## Searching among crystals of space group I4/m for a target density of states near the Fermi level

The search covers 12 crystals of space group I4/m, looking for a density of states near the Fermi level of 0.595 states/eV per atom within 0.030 states/eV per atom. I calculated the density of states near the Fermi level for one candidate at a time, with PBEsol in GPAW. From earlier calculations, the mean nearest-neighbour distance of each candidate is already known:

```
candidate   mean nearest-neighbour distance (Å)
TiAu4                                      2.80
Li4RhH4                                    1.81
Li4VH4                                     1.92
Li4InH4                                    1.98
Ni4Mo                                      2.50
Ca2FePbO6                                  2.02
AlPd4                                      2.71
Ba2NbSnO6                                  2.17
Sr2TiNbO6                                  2.11
Zr5Te4                                     2.92
Ba2CuMoSe6                                 2.64
Ti5Te4                                     2.76
```

Earlier results for crystals of space group I4/m show that those with a larger mean nearest-neighbour distance mostly have a higher density of states near the Fermi level. That gives a sensible way to choose which candidate to try. For the first run I took Sr2TiNbO6, and the result is 0.211 states/eV per atom. The result is below the target. I therefore moved to a crystal with a larger mean nearest-neighbour distance, namely Ba2CuMoSe6 (2.64 Å), which gives 0.457 states/eV per atom. Since the value falls short, the next candidate is TiAu4, whose mean nearest-neighbour distance of 2.80 Å is larger. The result is 0.701 states/eV per atom. A straight line through the last two results puts the target at a mean nearest-neighbour distance of about 2.73 Å. Of the crystals left, AlPd4 comes nearest (2.71 Å), and it gives 0.601 states/eV per atom. This crystal is the answer, since its result is within the tolerance of the target.